A crystal with a target ionisation energy among films with (110) faces

I searched 13 films with (110) faces for an ionisation energy of 4.099 eV, with a tolerance of 0.100 eV, calculating one candidate at a time with PBE in Quantum ESPRESSO 7.5. From earlier calculations I already had the band gap of each candidate:

| candidate | crystal structure | film | band gap (eV) |
|---|---|---|---|
| Ga2O3(110) | C2/m | 9.0 Å | 1.86 |
| BaCl2(110) | fluorite | 12.9 Å | 4.72 |
| Sc3In2N5(110) | I4/mmm | 4.6 Å | 0.53 |
| GaCuSe2(110) | I-42d | 10.1 Å | 0.89 |
| Cs2LiCl3(110) | Cmcm | 8.4 Å | 4.30 |
| ScN(110) | rock salt | 6.4 Å | 0.99 |
| In2SbAs(110) | – | 9 Å, As at the surface | 0.57 |
| BeS(110) | zinc blende | 15.5 Å | 2.79 |
| KCl(110) | CsCl type | 10.8 Å | 4.21 |
| MgSiN2(110) | I-42d | 4.9 Å | 1.95 |
| CsI(110) | rock salt | 11.1 Å | 3.47 |
| Ba2YNbO6(110) | Fm-3m | 6.0 Å | 2.25 |
| Sc4AlN5(110) | I4/mmm | 8.9 Å | 0.46 |

For films with (110) faces, earlier results show that those with a larger band gap mostly have a higher ionisation energy, so I used that to guide the choice.

For KCl(110), my first candidate, the ionisation energy is 5.568 eV.

With the value too high, the next candidate is MgSiN2(110), with a smaller band gap (1.95 eV). It yields 5.011 eV.

Since the value is too high, the next choice is In2SbAs(110), whose band gap is smaller at 0.57 eV. The result is 4.731 eV.

This is too high, so a crystal with a smaller band gap is next: Sc4AlN5(110), with 0.46 eV. It gives 3.585 eV.

That is too low. The next candidate has a larger band gap. It is Sc3In2N5(110), at 0.53 eV, and it gives 4.093 eV.

So this crystal is the answer, after five runs.